We seek the pressure at which BiVO4 (I4_1/a) has a band gap of 2.14 eV, to within 0.01 eV. The answer comes from PBE calculations run in the unnamed plane-wave code. Runs can be carried out at -2, -1, 0, 0.9, 2.1, 4.5 and 9 GPa, and at no other setting.

The search begins at 0 GPa, which yields 2.25 eV. This value is too high. One run does not show which way to move, so a second run is made at -2 GPa. It gives 2.29 eV. A linear estimate based on the two most recent runs gives about 5.50 GPa. The nearest setting available is 4.5 GPa, and the result there is 2.14 eV. With this value the target is reached within the tolerance. The search is complete.